Among 11 crystals of space group Imm2, the aim is to find a crystal with a mean nearest-neighbour distance of 2.1997 Å, within 0.0200 Å. Each candidate is calculated in turn, using SevenNet-l3i5 in SevenNet. The table below gives the mean atomic mass of each candidate, which is available before the search begins.

| candidate | mean atomic mass (u) |
|---|---|
| AlB2As3 | 45.56 |
| Zn3Se2S | 64.36 |
| LaScAl2O6 | 33.38 |
| TiTaWC3 | 74.78 |
| Ti4Al7Co | 36.61 |
| Ag2GeTeS2 | 80.02 |
| Al2Ga3As2P3 | 50.59 |
| Si2Ge2PbC | 70.11 |
| Cd7Te2Se2S3 | 92.59 |
| Sc3AlInN5 | 34.67 |
| GeBi2Te2Se2 | 129.10 |

The choice is guided by earlier results for crystals of space group Imm2, where the mean nearest-neighbour distance is mostly larger when the mean atomic mass is higher. The search starts with Ti4Al7Co, and the calculation gives 2.6819 Å. With the last result too high, LaScAl2O6 is chosen next for its lower mean atomic mass of 33.38 u. Its calculation gives 1.9759 Å. Since the result lies below the target, a crystal with a higher mean atomic mass is taken next: Sc3AlInN5, at 34.67 u, which gives 2.1890 Å. This crystal is therefore the one the search was looking for, and the search ends after three runs.